We ask what pressure brings the mean nearest-neighbour distance of SrS (rock salt) to 2.929 Å, allowing a deviation of 0.005 Å. The answer is sought through calculations with PET-OMat-S in UPET 0.3.1. At our disposal are runs at the settings 0, 1.5, 3 and 6 GPa and at no others, and it is within this set that the answer has to be found.

A first calculation at 0 GPa yields 3.031 Å. It is known that pressure usually brings the atoms closer together. With the current value too high, this fixes the side on which the search must continue, and the run with 1.5 GPa returned 3.002 Å.

A straight line through the last two runs reaches the target at about 5.3 GPa. The nearest available setting is 6 GPa, which gives 2.931 Å. That is close enough to 2.929 Å, so no further run is needed.